Finding a wanted effective hole mass among crystals that contain indium

Which of 14 crystals that contain indium has an effective hole mass of 0.839 mₑ, to within 0.090 mₑ? We calculate the effective hole mass one candidate at a time with r2SCAN in the unnamed plane-wave code.

Here are the minimum direct gaps of the candidates, from calculations done before.

```
candidate     structure  minimum direct gap (eV)
ZnInAsTe            R3m                    0.615
ScInO3             R-3c                    2.556
Sc2AlIn2N5         R-3m                    2.355
YScIn2N4           R-3m                    2.383
Ga3InN4              Cm                    1.386
LuGa2InO6         P-3m1                    2.500
YInCO            P6_3mc                    1.445
In2Ag2IBr2Cl       P4mm                    2.033
Al3GaIn2P6        P-4m2                    1.964
Sc4AlInN6            C2                    2.092
LuInSi2O7            C2                    4.227
Ga3In4AsP6           Cm                    1.206
AlGaInAs3            Cm                    1.047
Ga5InP6            P3m1                    1.273
```

Among crystals that contain indium, a larger minimum direct gap has in earlier results mostly gone with a larger effective hole mass, and we use this to pick the next candidate.

The search begins with Sc4AlInN6. Its calculated effective hole mass is 0.564 mₑ. This is too low, so we go to a crystal with a larger minimum direct gap: YScIn2N4, whose minimum direct gap is 2.383 eV. It gives 0.626 mₑ. That falls short. A crystal with a larger minimum direct gap is next, namely ScInO3 at 2.556 eV, giving 0.829 mₑ. So this is the crystal that matches the target of 0.839 mₑ, and the search ends.